Screening crystals of space group R3m by transverse speed of sound

Our search covers 11 crystals of space group R3m. The target is a transverse speed of sound of 1.452 km/s with a tolerance of 0.060 km/s. Each step is one calculation with MACE-MPA-0+D3(BJ) in MACE. The mean atomic mass of every candidate is known beforehand and is shown below.

| candidate | mean atomic mass (u) |
|---|---|
| Sn4TeSeS6 | 72.8 |
| ZnCd4TeSe4 | 95.9 |
| Al2GaIn4P7 | 57.1 |
| LiBrO3 | 27.0 |
| Zn2Al2CdO6 | 35.7 |
| Zn2Be3Cd2S7 | 43.4 |
| Li4GaIn3Se8 | 67.1 |
| VCu3Se3S | 63.8 |
| CuSiPS | 38.7 |
| Y2AlInN4 | 47.0 |
| ZnHgTeSe | 118.1 |

Earlier results for crystals of space group R3m show that those with a higher mean atomic mass mostly have a lower transverse speed of sound. We use this to guide the choice. The search opens with CuSiPS, whose transverse speed of sound turns out to be 2.700 km/s. Too high. To bring the value down, we move to a higher mean atomic mass. The next candidate is ZnCd4TeSe4 with 95.9 u, and it gives 1.491 km/s. We are now within the tolerance, so this is the crystal the search was meant to find.